**The minimum direct gap of crystals of space group P-4m2: looking for a target value**

Which of 11 crystals of space group P-4m2 has a minimum direct gap of 0.90 eV, within 0.10 eV? To find out, the minimum direct gap was calculated for one candidate after another with HSE06 in VASP 6.6.1. Prior to the calculations reported here, each structure was relaxed with PBEsol. The following table lists the known mean atomic mass of each candidate.

| candidate | mean atomic mass (u) |
|---|---|
| SiC3 | 16 |
| KNaHgTe2 | 104 |
| Al3InP4 | 40 |
| NaIn3Sb2Te2 | 108 |
| GaBP2 | 36 |
| Ti2Pt2SiGe | 98 |
| GaBSb2 | 81 |
| Hf3SnO8 | 65 |
| GaBAs2 | 58 |
| NbAlO4 | 31 |
| ZnCdO2 | 52 |

Among crystals of space group P-4m2, previous results show that the minimum direct gap is mostly smaller where the mean atomic mass is higher, so the choice was guided by the mean atomic mass.

For the first candidate, Ti2Pt2SiGe, the minimum direct gap is 1.68 eV. Since the result is too high, I moved to NaIn3Sb2Te2, whose mean atomic mass is higher at 108 u, and this gives 0.87 eV. This is close enough to 0.90 eV to meet the tolerance, so this crystal is the one that was wanted.